Which of 8 crystals of space group P3m1 has a volume per atom of 24.6 Å³, within 0.2 Å³? We calculate the volume per atom for one candidate at a time, with PBE+D3(BJ) in the unnamed code.

The table gives the known mean atomic mass of each candidate.

| candidate | mean atomic mass (u) |
|---|---|
| Nb2SeO3 | 52.13 |
| AlIn3TeSe3 | 91.99 |
| NbWTeS3 | 83.42 |
| ZrSnSeS3 | 64.18 |
| Hf2TeSe2S | 112.43 |
| Ge2SeS3 | 53.40 |
| TaMoSe2S2 | 83.16 |
| WMoTe2Se2 | 115.49 |

We draw on earlier results for crystals of space group P3m1. In these, a higher mean atomic mass mostly means a larger volume per atom. That steers the choice.

1. Candidate one is Ge2SeS3. The calculation gives 20.1 Å³.
2. The result lies below the target. The next candidate needs a higher mean atomic mass. We take TaMoSe2S2 (83.16 u) and get 19.3 Å³.
3. Against expectation, TaMoSe2S2 takes us further from the target. Other factors besides the mean atomic mass matter. We keep searching. We need a higher value, so we move to a higher mean atomic mass. Hf2TeSe2S has 112.43 u and gives 24.6 Å³.

This is the crystal we are looking for, so the search ends.